Using PBEsol in the unnamed plane-wave code, we searched for the strain along [111] under uniaxial stress giving a maximum zone-centre phonon frequency without LO shift of 351.6 cm⁻¹ for AlAs (zinc blende), to within 0.4 cm⁻¹. Runs were possible only at -1.5, -0.75, 0, +0.75 and +1.5 %.

Starting at +1.5 %, we obtained 350.7 cm⁻¹.

With the first run at one end of the range and its value too low, the remaining settings all lay on one side. We ran +0.75 % next and obtained 351.9 cm⁻¹.

That result lay close enough to the target of 351.6 cm⁻¹, so no further runs were made.